Density of ZrSi (NiAs type) as a function of biaxial strain in the (0001) plane

The aim is to find the biaxial strain in the (0001) plane for which ZrSi (NiAs type) has a density of 4.82 g/cm³, to within 0.01 g/cm³. Calculations with PET-OMat-S, carried out in UPET 0.3.1, serve this purpose. Results can be obtained at -1.6, -0.8, 0, +0.8 and +1.6 %, and at no other settings.

The search begins at +1.6 %, where the result is 4.66 g/cm³. The result so far is too low. The relation that stretching a crystal usually lowers its density determines the side on which the search continues, and the calculation at +0.8 % yields 4.71 g/cm³.

A straight line fitted to the last two values meets the target at approximately -0.96 %. The run at -0.8 %, the setting closest to this estimate, returns 4.81 g/cm³. The value falls within the accepted tolerance, which brings the search to an end after three runs.

For reference, the runs are tabulated below in the order of their execution.

```
strain (%)  density (g/cm³)
1.6                    4.66
0.8                    4.71
-0.8                   4.81
```